This entry tracks a search for the thickness of a film with (10-10) faces that brings the ionisation energy of MgSe (wurtzite) to 6.260 eV, within 0.005 eV, using PBEsol calculations in GPAW. Bear in mind that we can only look at 7.3, 11, 14.6 and 18.3 Å, since those are the settings for which runs can be done here.

At 18.3 Å, the starting point, the result is 6.237 eV. The first run sat at one end of the available settings and its value came out too low. That leaves only the settings on one side, so the next run uses 11 Å, which gives 6.261 eV. That meets the target within the tolerance, which ends the search after two runs.